Dependence of the density of Ga8Se5S3 (P3m1) on biaxial strain in the (0001) plane

The biaxial strain in the (0001) plane is varied until the calculated density of Ga8Se5S3 (P3m1) comes within 0.007 g/cm³ of 4.725 g/cm³. All runs use PBE+D3(BJ) in the unnamed plane-wave code. Calculations can be carried out only at the following settings: -1, -0.5, 0, +0.5 and +1 %.

Starting at 0 %, the calculation gives 4.651 g/cm³. At this stage the result was too low. It is known that stretching a crystal usually lowers its density. Accordingly, the search moved to -0.5 %, where the calculated value was 4.686 g/cm³.

A linear estimate from the last two runs places the target near -1.06 %. The closest available setting is -1 %, which gives 4.721 g/cm³. As this is within the tolerance of the target value, no further runs were made. The search required three runs.